**Setting the biaxial strain in the (10-10) plane to get the target volume per atom for InBO3 (R-3c)**

I wanted to find the biaxial strain in the (10-10) plane at which InBO3 (R-3c) has a volume per atom of 10.33 Å³ (tolerance 0.03 Å³), so I ran UPET 0.3.1 with PET-OMAD-S at several settings. I can't choose the setting freely. The runs can be done at -4.5, -3, -1.5 and 0 % and at no other values.

At -3 %, the first result was 10.14 Å³.

The value so far was too low. Since stretching a crystal usually gives it more volume, I knew which side to go to, and the next run at -1.5 % gave 10.32 Å³. This is close enough to 10.33 Å³, and the search ended with that run.